The aim is to find, among 8 crystals that contain caesium, one with a refractive index of 2.064 within 0.020. Candidates are calculated one at a time with PBEsol in VASP 6.6.1.

From earlier calculations, the candidates have the following values of minimum direct gap.

```
candidate	structure	minimum direct gap (eV)
Cs2MgCdBr6	P-3m1	3.242
Cs2LaAgCl6	Fm-3m	3.650
CsGaF4	I-4m2	5.650
CsInO2	P6_3/mmc	2.099
Cs2HgSe2	Pbam	1.894
CsBr	rock salt	4.318
Cs3Bi2Br9	P-3m1	2.406
CsScF4	I-4m2	6.595
```

Previous calculations on crystals that contain caesium show a tendency for the refractive index to be lower when the minimum direct gap is larger, and this informs the selection. The search begins with Cs2MgCdBr6. Its refractive index is calculated as 1.841. The value lies below the target. The next candidate has a smaller minimum direct gap: Cs2HgSe2, at 1.894 eV, which gives 2.070. The crystal therefore meets the requirement, and the search stops after two runs.